A target entropy at 298 K of 35.19 J/(K·mol of atoms) for Na2S (antifluorite), within 0.30 J/(K·mol of atoms), is approached by varying the share of S replaced by Se, with each run computed using PET-OMAD-S in UPET 0.3.1. Runs could be performed at 0, 25, 50, 75 and 100 % only.

The search is started at 25 %, where 33.91 J/(K·mol of atoms) is obtained. The result is too low. Since a single run does not indicate which direction to take, a further calculation at 75 % is made, yielding 36.51 J/(K·mol of atoms). From a straight line through the two most recent results, the target is expected at about 50 %. At 50 %, the nearest available setting, 35.19 J/(K·mol of atoms) is obtained. This result is within the tolerance, so the search was concluded.